Using PBE in GPAW, I looked for the strain along [100] under uniaxial stress that brings the band gap of Cd3TeSe2 (Cmc2_1) to 0.564 eV, to within 0.006 eV. I should mention that the geometries were relaxed with PBEsol before these calculations were done. I should say that runs are possible at -3.6, -2.4, -1.2 and 0 % and at nothing in between.

The first run was at −2.4 %, with a result of 0.615 eV. This is above the target, but a single run doesn't show which way to move. A second run at −3.6 % gave 0.561 eV.

This result is close enough to 0.564 eV, so no further runs are needed. The search took two runs in total. Between the runs, an interpolation puts exactly 0.564 eV at about −3.53 %.